**Progress report: pressure and the lattice parameter b of Al5BP3N3 (Cm)**

This part concerns Al5BP3N3 (Cm). Using LDA calculations in CP2K, I search for the pressure at which its lattice parameter b is 3.3431 Å, give or take 0.0100 Å. I have set up calculations at 0, 3, 6 and 12 GPa only. Settings between these values are not possible.

At 6 GPa I get 3.2724 Å.

The value so far was too low. Since pressure usually shortens the lattice parameters, I moved to 0 GPa, on the side this points to, and obtained 3.3440 Å. That is close enough to the target of 3.3431 Å, and the search ends here.